## Finding the pressure that gives Cs2TlAuI6 (P4/mmm) a target mean nearest-neighbour distance

For Cs2TlAuI6 (P4/mmm), we look for the pressure at which the mean nearest-neighbour distance comes to 3.000 Å within 0.010 Å. All runs use PBE and are done in GPAW 26.7.0. Runs can be done at 0, 2, 4 and 8 GPa, but not at any setting in between or beyond.

A first calculation at 0 GPa yields 3.199 Å. The current result is too high. Given that pressure usually brings the atoms closer together, the setting 2 GPa is the sensible next step, and it yields 3.130 Å. A straight line through the last two runs reaches the target at about 5.8 GPa. The nearest available setting is 4 GPa, which gives 3.078 Å. From a straight line through the two latest results, the target should be reached at about 7.0 GPa. Running at 8 GPa, the nearest option, gives 2.999 Å. This result is close enough, so no further runs are needed.